# Bulk modulus across crystals of space group Imm2: a search for a target value

Among 8 crystals of space group Imm2, we look for a bulk modulus of 70 GPa within 1 GPa, computing each candidate with PBE+D3(BJ) in CP2K 2026.2.

The table below lists the mean nearest-neighbour distance of each candidate from earlier calculations.

| candidate | mean nearest-neighbour distance (Å) |
|---|---|
| GaIn2AsN2 | 2.1272 |
| LaZnCu | 2.7569 |
| In3SbP2 | 2.6042 |
| Ga3AsP2 | 2.3772 |
| Ga3Sb2As | 2.5390 |
| AlGaInP3 | 2.3990 |
| In3SbAs2 | 2.6845 |
| GaIn2Sb2As | 2.6293 |

Among crystals of space group Imm2, a larger mean nearest-neighbour distance has mostly gone together with a lower bulk modulus in earlier results, and the search makes use of this.

We start with GaIn2Sb2As. The calculation gives 47 GPa. The result lies below the target. We move to a smaller mean nearest-neighbour distance and choose GaIn2AsN2 (2.1272 Å), which yields 102 GPa. From a linear estimate through the last two points, the target lies at a mean nearest-neighbour distance of about 2.4193 Å. AlGaInP3, at 2.3990 Å, comes closest and returns 78 GPa. A straight line through the last two results puts the target at a mean nearest-neighbour distance of about 2.4896 Å. Among the remaining candidates Ga3Sb2As comes nearest (2.5390 Å), and it gives 55 GPa. The search ends here without a match. The results so far and the search rule place the wanted mean nearest-neighbour distance between 2.3990 Å and 2.5390 Å, but none of the untried candidates falls in that range. The closest value comes from AlGaInP3, at 78 GPa.